## Finding the shear strain between [1-100] and [0001] at which NiCu4 (R-3m) reaches a set mean nearest-neighbour distance

Sought is the shear strain between [1-100] and [0001] that brings the mean nearest-neighbour distance of NiCu4 (R-3m) to 2.4859 Å, to within 0.0006 Å, as calculated with PBEsol in Quantum ESPRESSO 7.5. Runs can be done only at 0, +1.2, +2.4 and +3.6 %.

The first run, at +3.6 %, gives 2.4747 Å.

Result of the first run: too low, at an extreme setting. That leaves the settings on one side only. Next: +1.2 %, which gives 2.4807 Å.

Next comes 0 %, the available setting nearest to -0.9 %, where a straight line through the last two runs reaches the target. It gives 2.4857 Å.

Since this lies within the tolerance of the target value, no further runs are needed.